This page tracks a search for the biaxial strain in the (001) plane that brings the density of Ga2InN3 (Cm) to 6.556 g/cm³ within 0.010 g/cm³, with each run done in Quantum ESPRESSO 7.5 at the PBEsol level. Because runs can only be done at -3, -2, -1 and 0 %, the question has to be settled at one of these settings.

The search begins at 0 %, where the value is 6.477 g/cm³. Our current value is too low. Physics points the way here: stretching a crystal usually lowers its density. Following that, we moved to −2 % and obtained 6.630 g/cm³.

The linear estimate from the last two runs is about −1.0 %. The closest setting we can use is −1 %, which yields 6.552 g/cm³. That is close enough to the target of 6.556 g/cm³, and no further runs are needed.